Target: a uniaxial stress of -5.116 GPa for SiO2 (Fd-3m), within 0.500 GPa. I vary the strain along [111] under uniaxial stress and calculate with PBEsol, using Quantum ESPRESSO. I have no settings other than -2.4, -1.2, +1.2 and +2.4 % to work with.

Starting point +1.2 %. Result: 2.477 GPa. So far the result is too high. I know that more stretching needs more tensile stress. That points to -2.4 %, and there I got -4.902 GPa. That meets the target of -5.116 GPa, and I end the search.